**Mean nearest-neighbour distance of BaSrRu2O6 (Amm2) as a function of biaxial strain in the (010) plane**

The question addressed here is at which biaxial strain in the (010) plane the mean nearest-neighbour distance of BaSrRu2O6 (Amm2) comes to 2.105 Å, allowing a deviation of 0.001 Å. Calculations with PBEsol, run in GPAW 26.7.0, are used to answer it. Runs can be carried out at -0.5, 0, +0.5 and +1 % and at no other settings.

Starting at −0.5 %, the value obtained is 2.100 Å. The result up to here was too low. Given that stretching a crystal usually moves its atoms apart, the appropriate next setting was +0.5 %, and it gave 2.111 Å.

A straight line through the last two runs reaches the target at about −0.05 %. The nearest available setting is 0 %, and the run there gives 2.105 Å. That result lies close enough to the target of 2.105 Å, and no further runs were needed.

All of the runs discussed so far are collected in the following table, in the order in which they were made.

```json
[
  {"strain (%)": -0.5, "mean nearest-neighbour distance (Å)": 2.100},
  {"strain (%)": 0.5, "mean nearest-neighbour distance (Å)": 2.111},
  {"strain (%)": 0, "mean nearest-neighbour distance (Å)": 2.105}
]
```